For BaLiP (P-62m), the biaxial strain in the (0001) plane was sought at which the density equalled 3.79 g/cm³ to within 0.01 g/cm³. All runs used PBEsol in the unnamed plane-wave code. The available runs covered 0, +0.8, +1.6 and +2.4 %, and nothing in between or beyond.

The first run, at 0 %, gave 3.91 g/cm³. The last result was too high. The next setting, +1.6 %, was chosen on the side indicated by the fact that stretching a crystal usually lowers its density. It gave 3.83 g/cm³. The last two runs, joined by a straight line, indicated about +2.40 %. At +2.4 %, the closest available, the result was 3.79 g/cm³. This satisfied the target value, 3.79 g/cm³, within the tolerance. The search was stopped after three runs.

The runs described above are listed below in the order in which they were carried out.

| strain (%) | density (g/cm³) |
|---|---|
| 0 | 3.91 |
| 1.6 | 3.83 |
| 2.4 | 3.79 |